## Elastic constant C11 of crystals that contain arsenic: search for a target value

To find which of 10 crystals that contain arsenic has an elastic constant C11 of 23 GPa within 3 GPa, candidates are calculated singly with PET-OMAD-S in UPET. For each candidate, the mean nearest-neighbour distance is known from earlier calculations:

```
candidate             mean nearest-neighbour distance (Å)
Ga4In4Bi4Sb3As (R3m)                                 2.73
K3As (P6_3/mmc)                                      3.34
AlIn2As3 (P-3m1)                                     2.72
Ga3AsPN (P3m1)                                       2.18
Ga4SbAs3 (P-43m)                                     2.49
BaPdAs (P-6m2)                                       2.81
HgSnAsN (P3m1)                                       2.26
Al2AsP (I-42d)                                       2.39
Al5As2P3 (R3m)                                       2.39
ScCuAs2 (P4/nmm)                                     2.60
```

For crystals that contain arsenic, earlier results link the mean nearest-neighbour distance to the elastic constant C11: where the mean nearest-neighbour distance is larger, the elastic constant C11 is mostly lower. The choice of candidates follows this. The first candidate is HgSnAsN, with an elastic constant C11 of 115 GPa. With the value too high, the next candidate is BaPdAs, with a larger mean nearest-neighbour distance (2.81 Å). It yields 101 GPa. Too high, so the search moves to a larger mean nearest-neighbour distance. K3As, with 3.34 Å, gives 24 GPa. This crystal satisfies the target, and no further candidates are needed.